Search for a given minimum direct gap in crystals that contain silver

Aim: among 11 crystals that contain silver, find one with a minimum direct gap of 0.5 eV, within 0.1 eV. Candidates are calculated one by one with PBEsol in SIESTA. The geometries used here were relaxed with HSE06 beforehand.

The table gives the known mean atomic mass for every candidate.

| candidate | mean atomic mass (u) |
|---|---|
| VAg3Te4 (P-43m) | 111 |
| Ag2SiSe3 (Cmc2_1) | 80 |
| CdAg2SiTe4 (I-4) | 108 |
| GaAg2BS4 (I-4) | 53 |
| ScAgSeS (R3m) | 66 |
| ZnAg2SiTe4 (I-4) | 102 |
| AlAgSe2 (I-42d) | 73 |
| MgAg2SiTe4 (I-4) | 97 |
| AgInTe2 (I-42d) | 119 |
| InAg2BS4 (I-4) | 59 |
| CdAg2SiTe4 (I-42m) | 108 |

Among crystals that contain silver, those whose mean atomic mass is higher have mostly shown a smaller minimum direct gap in earlier results. The search uses this as a guide.

1. Starting with CdAg2SiTe4 (I-4), the calculated minimum direct gap is 0.7 eV.
2. To come down, the next choice is AgInTe2, whose mean atomic mass of 119 u is higher. It gives 0.2 eV.
3. A straight line through the last two results puts the target at a mean atomic mass of about 112 u. Of those left, VAg3Te4 comes nearest (111 u) and gives 0.5 eV.

This crystal is the one the search was looking for.